### Search for the biaxial strain in the (0001) plane that yields a target mean nearest-neighbour distance in CuScO2 (R-3m)

This search addresses the biaxial strain in the (0001) plane at which CuScO2 (R-3m) attains a mean nearest-neighbour distance of 1.9286 Å (tolerance 0.0009 Å), using LAMMPS at the rigid-ion Morse level. No settings other than 0, +1.5, +3 and +4.5 % were available for the calculations.

The search is started at 0 %, where 1.9179 Å is obtained. +3 % was tried next, because the value so far was too low and stretching a crystal usually moves its atoms apart. It gave 1.9269 Å.

The direction is confirmed but the distance is too short, so the next run is placed at +4.5 %. It results in 1.9316 Å. No setting meets the tolerance. The neighbouring settings +3 % and +4.5 % give results either side of the target of 1.9286 Å, but neither lies close enough. The nearer is +3 %, with 1.9269 Å, and a straight line between the two results reaches 1.9286 Å at about +3.5 %.